For TiFe2 (P6_3/mmc), the biaxial strain in the (0001) plane is sought at which the density comes to 7.74 g/cm³, with a tolerance of 0.02 g/cm³. Each run uses PBEsol as implemented in VASP 6.6.1. The available runs are restricted to the settings -4.5, -3, -1.5 and 0 %.

A first calculation at -1.5 % gives 7.59 g/cm³.

As the current value is too low and stretching a crystal usually lowers its density, the search moves to -4.5 %. The result there is 7.87 g/cm³.

The last two results, joined by a straight line, reach the target at roughly -3.1 %. At -3 %, the nearest available setting, the result is 7.73 g/cm³.

This meets the target within the tolerance, and the search is concluded.